The goal is a bulk modulus of 79.1 GPa, with a tolerance of 3.0 GPa. We go through 10 crystals that contain bismuth one at a time and calculate the bulk modulus with PET-OMat-S in UPET. From earlier calculations, the mean nearest-neighbour distance of every candidate is already known:

| candidate | mean nearest-neighbour distance (Å) |
|---|---|
| Lu3PdPt2Bi3 (Imm2) | 2.866 |
| Ga3BiSbP (P3m1) | 2.561 |
| BiSbTe2Se (Cm) | 2.979 |
| Ga2InBi3 (I-4m2) | 2.839 |
| Sc3BBi (Pm-3m) | 2.540 |
| In5BiSb4 (Cm) | 2.880 |
| Na5Sr2Bi3 (I4/mmm) | 3.397 |
| Cd2BiAsSe6 (P31m) | 2.672 |
| LaAl2BiO6 (R3) | 2.015 |
| YPbBi2 (P4/mmm) | 3.426 |

The search draws on earlier results for crystals that contain bismuth, which show that a larger mean nearest-neighbour distance mostly comes with a lower bulk modulus.

1. First, we calculate BiSbTe2Se and obtain 8.4 GPa.
2. The result lies below the target. We move to a smaller mean nearest-neighbour distance and take Sc3BBi (2.540 Å), which yields 77.5 GPa.

This crystal is the one the search looks for, so the search ends here.